**The pressure at which Al2GaInN4 (P4/mmm) reaches the wanted minimum direct gap**

In this part we want to find the pressure at which the minimum direct gap of Al2GaInN4 (P4/mmm) reaches 2.508 eV, within 0.030 eV. To answer this we ran calculations with PBEsol in Quantum ESPRESSO. The runs were limited to 0, 2, 4 and 8 GPa, so no other settings were available to us.

At 8 GPa, the result is 2.579 eV. The value from the first run, at the extreme setting, was too high. With only one direction left to go, we moved on to 4 GPa. This run gave 2.435 eV. In the end no setting worked. The settings 4 GPa and 8 GPa are neighbours, and 2.508 eV falls between their results, yet both miss the tolerance. The nearest is 8 GPa, giving 2.579 eV, and a linear interpolation puts the target at roughly 6.0 GPa.